Which share of Ga replaced by B gives GaP (zinc blende) the volume per atom we want

We want the share of Ga replaced by B at which GaP (zinc blende) has a volume per atom of 13.514 Å³, give or take 0.400 Å³. I used PBEsol in VASP to find it. At the moment the only settings I can compute are 0, 25, 50, 75 and 100 %.

I started at 0 %. That gives 20.093 Å³. Since the first run already used a setting at the end of the range, there was nowhere to go but back. Its value had been too high. I moved to 25 %. That run gives 17.664 Å³. The linear estimate from the last two runs is about 68 %. I used 75 %, the closest setting, and got 13.499 Å³. That is within the tolerance, so the search stops here.